Among 11 crystals of three elements, the one with an elastic constant C33 of 171.97 GPa, within 10.00 GPa, is sought. The elastic constant C33 is calculated for one candidate at a time, with PBE in SIESTA.

Values of mean nearest-neighbour distance from earlier calculations are available for all candidates. They are shown here.

```
candidate,structure,mean nearest-neighbour distance (Å)
Al2GaAs3,I-4m2,2.497
Li3AuI4,I4/mmm,3.016
KSbO3,R-3,2.175
TaNbC2,P-3m1,2.242
ScInO3,R32,2.124
AlAgTe2,I-42d,2.699
YIn2N3,P-3m1,2.398
Cd6SeS5,P3m1,2.581
CdCuO2,P-4m2,2.048
FeAgAs,P4/nmm,2.468
K5ICl4,P4/mmm,3.243
```

Earlier results are available for crystals of three elements. They show that those with a larger mean nearest-neighbour distance mostly have a lower elastic constant C33, and the candidates are chosen accordingly.

For Al2GaAs3, taken first, an elastic constant C33 of 100.78 GPa is found. The value is too low. The next candidate, YIn2N3, has a smaller mean nearest-neighbour distance (2.398 Å). For it, 281.63 GPa is obtained. A linear estimate points to a mean nearest-neighbour distance of about 2.458 Å. Among the remaining crystals, FeAgAs is closest (2.468 Å). For it, 177.81 GPa is found. The target of 171.97 GPa is met by this crystal. The search stops here.